Using PET-OMat-S in UPET, we determine at which pressure the lattice parameter c of Si2GeC (Cm) comes to 6.12 Å, within 0.01 Å. Keep in mind that runs exist only for 0, 4, 8 and 16 GPa, so the answer must be one of these settings.

A first calculation at 0 GPa yields 6.18 Å. Because pressure usually shortens the lattice parameters, a result that is too high tells us which side to search on. The next run uses 4 GPa and gives 6.12 Å. Since this lies within the tolerance, the search is finished.